Calculations with PET-MAD-S 1.6 in UPET 0.3.1 are used to find the biaxial strain in the (0001) plane that brings the volume per atom of Ti (hcp) to 17.999 Å³, within 0.030 Å³. Calculations are available only at the following settings: 0, +0.8, +1.6 and +2.4 %.

Starting at 0 %, the value comes out as 17.446 Å³. Because stretching a crystal usually gives it more volume and the value so far is too low, +0.8 % is the setting to try next. It gives 17.639 Å³.

A linear estimate from the last two runs points to about +2.29 %. The closest setting available is +2.4 %, which gives 18.015 Å³. The target of 17.999 Å³ is thus met within the tolerance, and the search stops here.

The runs described above are listed below in the order in which they were made.

```
strain (%)  volume per atom (Å³)
0                         17.446
0.8                       17.639
2.4                       18.015
```